This section seeks the biaxial strain in the (0001) plane that brings the volume per atom of Hf2SeS3 (P3m1) to 21.572 Å³, within 0.100 Å³. The calculations are done with PBE+D3(BJ) in VASP. Only the settings -3, -1.5, 0, +1.5 and +3 % were available for the runs.

Starting at -3 %, the calculation gives 21.093 Å³.

It is known that stretching a crystal usually gives it more volume. With the present value too low, the next run therefore uses -1.5 %, which yields 21.640 Å³. This is within the tolerance, so the search ends here.